The question here is simple: which biaxial strain in the (001) plane gives NbC (rock salt) a volume per atom of 11.72 Å³, to within 0.03 Å³? We answer it step by step with PET-OMat-S calculations in UPET 0.3.1. Runs are possible at -1.6, -0.8, 0, +0.8 and +1.6 %, and at no other settings in between or beyond these.

Starting at 0 %, we obtain 11.43 Å³. At the moment the value is too low. It helps to recall that stretching a crystal usually gives it more volume. Following this, we choose +1.6 %, and the result is 11.71 Å³. That falls within the tolerance, and the search is complete.